# Screening crystals of two elements for a given minimum optical phonon frequency

The aim is to find which of 11 crystals of two elements has a minimum optical phonon frequency of 217 cm⁻¹, within 10 cm⁻¹. The minimum optical phonon frequency is calculated with PBEsol+D3(BJ) in SIESTA, one candidate at a time.

Earlier calculations give the volume per atom of each candidate, as listed in the following table.

| candidate | volume per atom (Å³) |
|---|---|
| ZnTe (wurtzite) | 27.84 |
| In2O3 (R-3c) | 12.82 |
| MgI2 (R-3m) | 31.76 |
| K2S (antifluorite) | 31.29 |
| Li2S (antifluorite) | 14.62 |
| Na2S (antifluorite) | 21.96 |
| Mg3Sb2 (P-3m1) | 24.97 |
| InTe (P6_3/mmc) | 33.89 |
| AlAs (wurtzite) | 22.70 |
| InAs (wurtzite) | 27.93 |
| Li2O (antifluorite) | 7.84 |

Earlier results for crystals of two elements show that those with a larger volume per atom mostly have a lower minimum optical phonon frequency. This guides the choice of candidates.

The first candidate is Mg3Sb2, whose minimum optical phonon frequency comes out as 81 cm⁻¹. This is too low, so the next candidate should have a smaller volume per atom: Li2S, with 14.62 Å³. It gives 372 cm⁻¹. The last two results, joined by a straight line, indicate a volume per atom of about 20.13 Å³. The next candidate is therefore Na2S, whose volume per atom of 21.96 Å³ is closest, and the calculation gives 214 cm⁻¹. Since this result is within the tolerance of the target value, the search among the candidates is complete.